To find out which biaxial strain in the (11-20) plane gives Al2GaAs3 (P3m1) an in-plane stress of -2.628 GPa, within 0.300 GPa, we carry out a series of PET-OMAD-S calculations in UPET. Calculations are available only at the following settings: -2, -1, +1 and +2 %.

At +2 %, the first run gives 2.629 GPa. With the result too high, we can rely on a simple physical fact: more stretching needs more tensile stress. The setting that this suggests next is -1 %, and it gives -1.394 GPa.

Following a straight line through the previous two results leads to about -1.9 %, so the next run is at -2 %. It gives -2.797 GPa. With that, the target is met within the tolerance, and the search ends.